# Screening of crystals that contain oxygen for a given Debye temperature

This report covers a search among 11 crystals that contain oxygen for a Debye temperature of 220.5 K within 10.0 K. Each candidate is calculated separately with MACE-MPA-0 in MACE 0.3.16. Starting point: volume per atom per candidate, from earlier calculations.

| candidate | volume per atom (Å³) |
|---|---|
| TaGaO4 (P2/c) | 11.0 |
| YAl2InO6 (R3) | 11.3 |
| GeSnO4 (Cmmm) | 11.1 |
| SrEu3O4 (Pm-3m) | 16.8 |
| InAuO2 (R-3m) | 15.6 |
| CsLaHf2O6 (P4/mmm) | 14.5 |
| Na2LaLuO4 (I-4m2) | 14.8 |
| BaSc2Si2O8 (P-3c1) | 17.1 |
| MgTa2O6 (C2/m) | 12.8 |
| Ba2Cu2O3 (C2/m) | 21.9 |
| Li4C2SO5 (C2) | 11.3 |

The choice of candidates follows a trend seen earlier for crystals that contain oxygen. Where the volume per atom is larger, the Debye temperature is mostly lower.

1. Starting with InAuO2, the calculated Debye temperature is 270.1 K.
2. The value exceeds the target. Next is SrEu3O4, which has a larger volume per atom (16.8 Å³). Result: 362.6 K.
3. Against the rule of thumb, the result for SrEu3O4 increased the distance to the target. Volume per atom does not account for everything, so further candidates are calculated. Since the result is above target, Ba2Cu2O3 is chosen for its larger volume per atom of 21.9 Å³. It gives 213.8 K.

This is the crystal that was looked for, and the search ends.